The target is a substitution energy of -0.85 eV, within 0.02 eV, and the candidates are 9 magnesium-doped crystals that contain tellurium. Calculations with PBEsol in the unnamed plane-wave code are run for one of them at a time. From earlier calculations we already know the distance to the site's neighbours of every candidate. They are collected here.

```
candidate     crystal structure                             defect  mean distance to neighbours (Å)
Cd2TeSe                    P3m1         Mg-doped, cell of 32 atoms                             2.70
InBi2SbTe4S2                  –  Mg-doped, sheet, cell of 20 atoms                             2.88
In2Bi2Sb2Te9                  –  Mg-doped, sheet, cell of 30 atoms                             2.98
GaCuTe2                     R3m         Mg-doped, cell of 28 atoms                             2.76
Fe2TeSO8F2                   C2         Mg-doped, cell of 28 atoms                             2.04
NbCoTe2                       –  Mg-doped, sheet, cell of 32 atoms                             2.84
ZnTe                   wurtzite         Mg-doped, cell of 36 atoms                             2.75
Ga2Ag2TeSe3                Fmm2         Mg-doped, cell of 32 atoms                             2.61
PbTe                  rock salt         Mg-doped, cell of 32 atoms                             3.07
```

Among magnesium-doped crystals that contain tellurium, a larger distance to the site's neighbours has mostly gone with a higher substitution energy in earlier results. We use this to decide which candidate to try.

1. The search begins with Mg-doped InBi2SbTe4S2, whose substitution energy turns out to be -0.54 eV.
2. Since the value is too high, we pick a candidate with a smaller distance to the site's neighbours. That is Mg-doped GaCuTe2, at 2.76 Å, which yields -0.84 eV.

So this is the crystal in question, and no further candidates need to be checked.